We have 8 crystals that contain gallium and want the one whose minimum direct gap is 1.49 eV, within 0.06 eV. Each candidate gets its own SCAN calculation in GPAW 26.7.0, one after another. The crystal structures were relaxed beforehand with PBEsol, and these calculations start from those structures. Each candidate's mean atomic mass is already available, as listed here:

| candidate | structure | mean atomic mass (u) |
|---|---|---|
| AlGaInAs3 | Imm2 | 73 |
| AlGaB2N4 | P-42m | 22 |
| YGaN2 | P3m1 | 47 |
| Ga2In4As3P3 | Cm | 76 |
| Al2GaInAs3P | Amm2 | 62 |
| AlGa2P3 | Imm2 | 43 |
| Al2GaInP4 | Cm | 45 |
| AlGaB2P4 | P-42m | 30 |

We lean on earlier results for crystals that contain gallium here, which show that those with a higher mean atomic mass mostly have a smaller minimum direct gap.

The first calculation is for Ga2In4As3P3, and the result is 0.56 eV. We're below the target, so we pick YGaN2, whose mean atomic mass of 47 u is lower. That gives 1.48 eV. That matches the target of 1.49 eV, so this is the crystal the search was after.